### The strain along [010] under uniaxial stress at which WMoSi3Ge (Amm2) reaches the wanted mean nearest-neighbour distance

I looked for the strain along [010] under uniaxial stress at which WMoSi3Ge (Amm2) has a mean nearest-neighbour distance of 2.6003 Å, within 0.0010 Å. The runs used PBE in the unnamed plane-wave code. The calculations can only be done at -2.25, -1.5, -0.75 and 0 %, so those are the values to pick from.

At 0 %, the result was 2.6218 Å. We are too high at this point. It is known that stretching a crystal usually moves its atoms apart. That points to -1.5 %, which gives 2.6109 Å. The last step moved toward the target without reaching it. A run further along, at -2.25 %, gave 2.6003 Å. This lies within the tolerance of the target. The search took three runs.

Below is each run I described, in the same order.

| strain (%) | mean nearest-neighbour distance (Å) |
|---|---|
| 0 | 2.6218 |
| -1.5 | 2.6109 |
| -2.25 | 2.6003 |